**MgZn3Se2S2 (P3m1): finding the strain along [1-100] under uniaxial stress that gives a target minimum direct gap**

We sought the strain along [1-100] under uniaxial stress at which the minimum direct gap of MgZn3Se2S2 (P3m1) reaches 3.314 eV, within 0.006 eV. The minimum direct gap was calculated with PBE0@PBE in GPAW 26.7.0. We took the structures from earlier relaxations with PBEsol. Only 0, +1, +2 and +3 % are available as settings for the runs.

We started at 0 %. This gives 3.394 eV. An extreme setting was tried first. It gave a value that was too high, which left settings on one side only. The second run, with +2 %, gave 3.316 eV. This lies within the tolerance, which ends the search after two runs.